For ZnSiN2 (Pna2_1), the aim is to locate the thickness of a film with (100) faces at which the surface energy equals 1.859 J/m² within 0.003 J/m². The runs below were done with PET-OMat-S in UPET. Calculations for this entry are available only at 5.2, 7.9, 10.5 and 13.1 Å.

The opening run is made at 7.9 Å and comes out at 1.816 J/m². The value is too low so far, and with a single data point the direction is not yet known. The second run, at 10.5 Å, comes out at 1.850 J/m². The direction is right but the distance too short. At 13.1 Å, further along, the value comes out at 1.857 J/m². The value is close enough to the target of 1.859 J/m², which ends the search after three runs.

All runs from the steps above are collected in the table below, kept in the order in which they were done.

```
thickness (Å),surface energy (J/m²)
7.9,1.816
10.5,1.850
13.1,1.857
```